The task was to determine the biaxial strain in the (0001) plane that brings the strain normal to the plane of WMoTe2S2 (P-6m2) to -0.195 % within 0.040 %. I used MACE-MPA-0+D3(BJ) in MACE 0.3.16 for this. As it stands, we can compute results at -1.5, -0.75, +0.75 and +1.5 % and at no other settings.

The calculation at -0.75 %, the first of the series, gave 0.211 %. With the result too high, I relied on the fact that a crystal that is stretched in a plane usually gets thinner across it. That points towards +1.5 %, which gave -0.339 %. A linear estimate based on the last two runs gives about +0.91 %, so I took the nearest available setting, +0.75 %. It gave -0.181 %. As this is within the tolerance, no further runs were needed. The search took three runs in total.

The runs described above are listed below in the order in which they were made.

| strain (%) | normal strain (%) |
|---|---|
| -0.75 | 0.211 |
| 1.5 | -0.339 |
| 0.75 | -0.181 |